## Search over biaxial strain in the (0001) plane for a set volume per atom in SiC (R3m)

At what biaxial strain in the (0001) plane does the volume per atom of SiC (R3m) reach 10.512 Å³, within 0.010 Å³? Calculations with r2SCAN in VASP answer this. Calculations can be run at 0, +0.5, +1 and +1.5 % and at no other settings.

Starting at 0 % gives a value of 10.324 Å³. The last result was too low. The choice of the next setting follows from the fact that stretching a crystal usually gives it more volume. That setting is +0.5 %. It yields 10.419 Å³.

A linear estimate from the last two runs puts the target near +0.99 %. The run is made at +1 %, the closest available setting. The result is 10.514 Å³. The result meets the target within the tolerance. No further runs are needed.